The aim is to find, among 12 crystals that contain magnesium, one with a minimum direct gap of 2.960 eV (tolerance 0.100 eV). Candidates are calculated one by one using r2SCAN in GPAW 26.7.0.

The table below gives the known mean atomic mass for every candidate.

| candidate | structure | mean atomic mass (u) |
|---|---|---|
| MgTe | NiAs type | 76.0 |
| MgTiO3 | cubic perovskite | 24.0 |
| Mg2Pb | antifluorite | 85.3 |
| MgZn7Se2S6 | P3m1 | 52.0 |
| MgZn2HgSe4 | Pmm2 | 83.9 |
| MgZnO2 | Pmmn | 30.4 |
| MgZn3Se3S | Pm | 61.2 |
| MgCdS2 | R-3m | 50.2 |
| Mg3Zn2CdS6 | Pm | 42.4 |
| MgO | zinc blende | 20.2 |
| MgZn2O3 | I-4m2 | 33.8 |
| MgGe3O7 | C2 | 32.2 |

Earlier results for crystals that contain magnesium show that those with a higher mean atomic mass mostly have a smaller minimum direct gap, and this guided the choice of candidates. A first calculation for MgZn7Se2S6 returns 2.163 eV. With the result too low, the next choice is MgZn2O3, which has a lower mean atomic mass (33.8 u). The calculation gives 1.972 eV. The rule of thumb fails for MgZn2O3: its result is further from the target than before. Mean atomic mass therefore cannot be the only factor, and the search continues. As the result falls short of the target, the next candidate has a lower mean atomic mass. MgO (20.2 u) yields 4.337 eV. Taking the last two results as points on a straight line places the target at a mean atomic mass near 28.1 u. With 30.4 u, MgZnO2 is the nearest remaining candidate. It gives 2.965 eV. The search ends with this crystal, whose result is within the tolerance.